For CdSnO2 (P4mm), the pressure is to be found at which the density comes to 6.722 g/cm³, with a tolerance of 0.020 g/cm³. The runs are done with rev-vdW-DF2 in VASP. Runs may be carried out at 0, 0.5, 1 and 2 GPa, and at no other settings.

The search is started at 0 GPa, where 6.274 g/cm³ results. It is known that pressure raises the density. With the current value too low, the search was therefore moved to 0.5 GPa, which gave 6.404 g/cm³. The linear estimate from the last two runs is about 1.72 GPa. At 2 GPa, the closest setting available, 6.710 g/cm³ is obtained. Since the tolerance is satisfied, the search stops at this point, after three runs.